A target mean nearest-neighbour distance for Mo (bcc) and the pressure that yields it

At which pressure does the mean nearest-neighbour distance of Mo (bcc) reach 2.728 Å, within 0.001 Å? We answer this with calculations using PBE in Quantum ESPRESSO. Settings in between cannot be run. The allowed settings are 0, 2, 4, 6 and 8 GPa.

A first run at 6 GPa gives 2.715 Å.

The result so far is too low. We know that pressure usually brings the atoms closer together. So the next run uses 4 GPa. It gives 2.721 Å.

Draw a straight line through the last two results. It meets the target near 1.7 GPa. The closest setting we can use is 2 GPa, which gives 2.728 Å.

This result matches 2.728 Å within the tolerance. So the search is complete.